# Screening of crystals that contain gallium for a wanted formation energy

A formation energy of -0.1806 eV/atom, to within 0.0300 eV/atom, is the aim of a search among 11 crystals that contain gallium. Candidates are calculated one at a time with PET-OMat-S in UPET 0.3.1. The mean nearest-neighbour distance of each candidate is known from earlier calculations and is listed below.

| candidate | mean nearest-neighbour distance (Å) |
|---|---|
| V2GaNiN (P4/mmm) | 2.1026 |
| MnGaPt (half-Heusler) | 2.5852 |
| Mn4GaCo2Si (P-4m2) | 2.4489 |
| GaTlAs2 (P4/mmm) | 2.9196 |
| LaLuCrGa6 (F-43m) | 2.6296 |
| Ga3In3SbAs5 (Pm) | 2.5722 |
| Sc3Al3GaBN8 (Pm) | 1.8558 |
| Nb6AlGa (Pm-3) | 2.6564 |
| Ga3PN2 (Cmc2_1) | 2.0526 |
| GaIn3N4 (Amm2) | 2.0755 |
| AlGaSe3 (Cc) | 2.3925 |

For crystals that contain gallium, a larger mean nearest-neighbour distance has mostly been found together with a higher formation energy. The next candidate is chosen on this basis. For Sc3Al3GaBN8, taken first, the formation energy is found to be -1.1823 eV/atom. The result falls short of the target, and a candidate with a larger mean nearest-neighbour distance is therefore chosen, namely LaLuCrGa6 (2.6296 Å). It yields -0.4241 eV/atom. From a linear estimate through the last two results, the target corresponds to a mean nearest-neighbour distance of about 2.8781 Å. The closest remaining candidate is GaTlAs2, with 2.9196 Å, which yields 0.2550 eV/atom. A straight line through the last two results places the target at a mean nearest-neighbour distance of about 2.7336 Å. Of the remaining candidates, Nb6AlGa comes nearest (2.6564 Å) and gives -0.1778 eV/atom. This crystal matches the target of -0.1806 eV/atom, and the search is stopped.